Finding the pressure that gives Y2SeO2 (I4/mmm) a chosen volume per atom

The question is which pressure brings the volume per atom of Y2SeO2 (I4/mmm) to 17.26 Å³, within 0.06 Å³. Calculations with PET-OMat-S in UPET answer it. The set of possible settings is limited to 0, 1.5, 3 and 6 GPa.

Run one is at 0 GPa. It gives 17.88 Å³. So far the result is too high. Since pressure lowers the volume per atom, the next setting is 1.5 GPa. It gave 17.56 Å³. The linear estimate from the last two runs is about 2.9 GPa. The closest setting on offer is 3 GPa. The result is 17.26 Å³. The value falls inside the tolerance. The search took three runs in all.

For reference, each run from the steps above is listed here in sequence.

| pressure (GPa) | volume per atom (Å³) |
|---|---|
| 0 | 17.88 |
| 1.5 | 17.56 |
| 3 | 17.26 |